Finding a chosen mean nearest-neighbour distance in one of the crystals of space group P-3m1 that contain germanium

Search over 8 crystals of space group P-3m1 that contain germanium. Target mean nearest-neighbour distance: 2.4112 Å within 0.0200 Å. Each candidate is a separate optB86b-vdW calculation in VASP.

Each candidate's mean atomic mass is known in advance:

```
candidate   mean atomic mass (u)
Sc2Ge2Te5                     97
Ge3Se2S                       68
MnFeNi2Ge2                    62
Ge2Sb2Te5                    114
SiGe2                         58
Ga2Ge2Te5                    103
Cr6GeSn                       63
Ge2Sn                         88
```

Among crystals of space group P-3m1 that contain germanium, a higher mean atomic mass mostly goes with a larger mean nearest-neighbour distance. This is known from earlier results. The search uses it to pick candidates. The search starts with Ge3Se2S, which gives 2.7632 Å. Too high. So the next pick has a lower mean atomic mass. SiGe2, with 58 u, gives 2.4131 Å. The target was 2.4112 Å. This crystal meets it. No further candidates are needed.